We ask at which biaxial strain in the (001) plane the mean nearest-neighbour distance of ZrHf3O8 (P-42m) reaches 2.0515 Å, within 0.0020 Å. We answer this with r2SCAN calculations in VASP. Calculations are available only at -3.6, -2.4, -1.2 and 0 %.

The first run, at -1.2 %, gives 2.0400 Å. The result to date is too low. The next step follows from the fact that stretching a crystal usually moves its atoms apart. Setting 0 % gives 2.0518 Å. It matches 2.0515 Å within the tolerance. The search ends after two runs. Between the runs, interpolation gives about -0.03 % for exactly 2.0515 Å.